# A target maximum zone-centre phonon frequency without LO shift among crystals of space group P-3m1

Using VASP 6.6.1 at the PBEsol level, we looked for a crystal among 13 crystals of space group P-3m1 whose maximum zone-centre phonon frequency without LO shift is 586.6 cm⁻¹, within 20.0 cm⁻¹, one calculation at a time.

Previous calculations provide the mean nearest-neighbour distance for every candidate, listed below.

| candidate | mean nearest-neighbour distance (Å) |
|---|---|
| Hf2SnO6 | 2.1723 |
| LaLuO3 | 2.2933 |
| Mg4ZnHgO6 | 2.1354 |
| Li2SnN2 | 2.0941 |
| K3LiCr2O8 | 1.9071 |
| SrCa2P2 | 2.8967 |
| SrCa2N2 | 2.4646 |
| InAuPd2 | 2.7415 |
| NiPdSn2 | 2.6123 |
| AlInCu2Se4 | 2.3404 |
| AlInCu2O4 | 1.8934 |
| SrCa2As2 | 2.9698 |
| YAl2N3 | 2.1376 |

Going by earlier results for crystals of space group P-3m1, candidates with a larger mean nearest-neighbour distance should mostly have a lower maximum zone-centre phonon frequency without LO shift, so the choice is made on that basis.

The search starts with AlInCu2O4, giving 753.3 cm⁻¹. The value is too high, so the next candidate, YAl2N3, has a larger mean nearest-neighbour distance (2.1376 Å). It yields 712.2 cm⁻¹. A straight line through the last two results puts the target at a mean nearest-neighbour distance of about 2.8839 Å. Of those left, SrCa2P2 comes nearest (2.8967 Å), and it gives 263.5 cm⁻¹. Linearly, the target should lie at a mean nearest-neighbour distance of about 2.3501 Å. The nearest remaining crystal is AlInCu2Se4 (2.3404 Å), which gives 350.8 cm⁻¹. The value is too low, so the next candidate, Hf2SnO6, has a smaller mean nearest-neighbour distance (2.1723 Å). It yields 594.2 cm⁻¹. This meets the target of 586.6 cm⁻¹, so it is the crystal in question.